What strain along [001] under uniaxial stress brings the volume per atom of ZnO (zinc blende) to 11.858 Å³? We accept anything within 0.006 Å³ and find it with Tersoff calculations in LAMMPS 22 Jul 2025. Keep in mind that runs are possible only at -2, -1, 0, +1 and +2 %, and at no other setting.

At -2 %, our first calculation comes out at 11.750 Å³. The value so far is too low. We know that stretching a crystal usually gives it more volume, so the next setting should be on the side this points to. That is -1 %, and it gives 11.768 Å³. The direction was right, the step was too small. So we continue to +1 % and get 11.824 Å³. Putting a straight line through the last two results puts the target at roughly +2.2 %. The closest setting is +2 %, and there we get 11.861 Å³. That falls within the tolerance, so we are done.